The question here is which of 13 titanium vacancies has a defect formation energy of 14.48 eV, within 0.50 eV. The defect formation energy is calculated with PBEsol in Quantum ESPRESSO, one candidate at a time.

The table below lists the outward shift of the neighbours of each candidate, taken from earlier calculations.

```
candidate	crystal structure	defect	mean outward shift of neighbours (Å)
Ti2CN	R-3m	Ti vacancy, cell of 27 atoms	0.07
TiSiO4	F-43m	Ti vacancy, cell of 23 atoms	0.14
Ti3Al8Mo	Imm2	Ti vacancy (site 1 of 3), cell of 23 atoms	-0.02
Ti4CN3	P4/mmm	Ti vacancy (next to 4 C and 2 N), cell of 31 atoms	0.04
TiSi2	Fddd	Ti vacancy, cell of 35 atoms	-0.04
Ti3CN2	P-3m1	Ti vacancy (next to 6 N), cell of 23 atoms	0.07
Ti2SiGe	Pmmm	Ti vacancy (site 2 of 2), cell of 31 atoms	-0.06
Zr3TiN4	Pm-3m	Ti vacancy, cell of 31 atoms	0.14
Ti2AlN	P6_3/mmc	Ti vacancy, cell of 31 atoms	0.07
Ti5V3Si8	Cmmm	Ti vacancy (site 1 of 3), cell of 31 atoms	-0.05
Ti3Au	Pm-3n	Ti vacancy, cell of 31 atoms	-0.02
BaTiO3	Pmm2	Ti vacancy, +1.5% biaxial strain in the (100) plane, cell of 29 atoms	0.20
Ti	P6/mmm	Ti vacancy (14-fold site), cell of 35 atoms	0.01
```

Since earlier results for titanium vacancies show that a larger outward shift of the neighbours mostly goes with a higher defect formation energy, this trend serves as a guide in the search.

The search opens with the Ti vacancy in Ti3CN2, whose defect formation energy is 4.47 eV. The value lies below the target, so the next candidate should have a larger outward shift of the neighbours. We choose the Ti vacancy in BaTiO3 (0.20 Å) and obtain 14.57 eV. This crystal is the one we were looking for, found after two runs.